## Target mean nearest-neighbour distance among crystals that contain carbon

This search goes through 11 crystals that contain carbon to find a mean nearest-neighbour distance of 2.213 Å within 0.010 Å. The calculations use r2SCAN in the unnamed code, one candidate at a time.

The table gives the known mean atomic mass for every candidate.

| candidate | mean atomic mass (u) |
|---|---|
| HfTiCO (P4/mmm) | 63.6 |
| Ta2V2CN3 (Fmm2) | 64.7 |
| Li4TiCO6 (C2) | 15.3 |
| ZrTiC (R3m) | 50.4 |
| Nb3VCN3 (P3m1) | 48.0 |
| Sc3InC (Pm-3m) | 52.3 |
| HfTaC (P3m1) | 123.8 |
| Hf4VC5 (R-3m) | 82.5 |
| ZrSi3C4 (P3m1) | 27.9 |
| Sc2Pd3Ru3C2 (P-4m2) | 73.6 |
| TiC (rock salt) | 29.9 |

Among crystals that contain carbon, a higher mean atomic mass mostly goes with a larger mean nearest-neighbour distance. This is known from earlier results. We use it to choose the next candidate.

1. Starting with ZrSi3C4, the result is 1.925 Å.
2. The result is below the target. A higher mean atomic mass is chosen next: Ta2V2CN3, with 64.7 u, which gives 2.130 Å.
3. A linear estimate from the last two results places the target near a mean atomic mass of 79.6 u. The closest remaining candidate is Hf4VC5, at 82.5 u, which gives 2.263 Å.
4. Drawing a straight line through the last two results gives a mean atomic mass near 75.8 u. Sc2Pd3Ru3C2, with a mean atomic mass of 73.6 u, is the nearest candidate left and yields 2.215 Å.

This crystal meets the target within the tolerance. The search is complete.